# Screening crystals of three elements by maximum zone-centre phonon frequency without LO shift

We search 12 crystals of three elements for a maximum zone-centre phonon frequency without LO shift of 387.97 cm⁻¹. The tolerance is 20.00 cm⁻¹. Candidates are calculated one at a time with PBE in GPAW 26.7.0. The following table lists the volume per atom of the candidates. All values come from earlier calculations.

```
candidate              volume per atom (Å³)
LiIn4Cu (I422)                        21.12
PbClF (P4/nmm)                        21.06
CoRuSi2 (P4/mmm)                      11.81
Ga3Sb2As (I-4m2)                      27.91
ZrGeO4 (Cmmm)                         11.42
LuH2Cl (P6/mmm)                       15.60
MoSO (half-Heusler)                   14.06
MgZnCl4 (Cmmm)                        22.23
TiNiSi (half-Heusler)                 14.46
In3AsP2 (Imm2)                        27.27
KNbO3 (P4mm)                          13.44
SrMgCl4 (R-3m)                        25.30
```

For crystals of three elements, volume per atom and maximum zone-centre phonon frequency without LO shift tend to move in opposite directions. A larger volume per atom mostly means a lower maximum zone-centre phonon frequency without LO shift. This trend steers the search.

The search begins with TiNiSi, which gives 330.42 cm⁻¹. The result is too low. KNbO3 has a smaller volume per atom, namely 13.44 Å³. It comes out at 644.07 cm⁻¹. Linear estimate from the last two results: volume per atom about 14.27 Å³. Closest remaining candidate MoSO (14.06 Å³) gives 386.12 cm⁻¹. The target was 387.97 cm⁻¹. This crystal meets it, so the search stops here.